ZrHfO4 (P-4m2): strain along [001] under uniaxial stress required for a target mean nearest-neighbour distance

Runs with SevenNet-l3i5 in SevenNet are used to locate the strain along [001] under uniaxial stress at which the mean nearest-neighbour distance of ZrHfO4 (P-4m2) equals 2.078 Å, within 0.001 Å. Settings that can be run are limited to -1.6, -0.8, 0, +0.8 and +1.6 %.

First run at +1.6 %: 2.072 Å. The starting setting was the end of the available range, and its value was too low. The search can move in one direction only. Next: 0 %, giving 2.078 Å. That meets the target 2.078 Å within tolerance. Search stopped after two runs.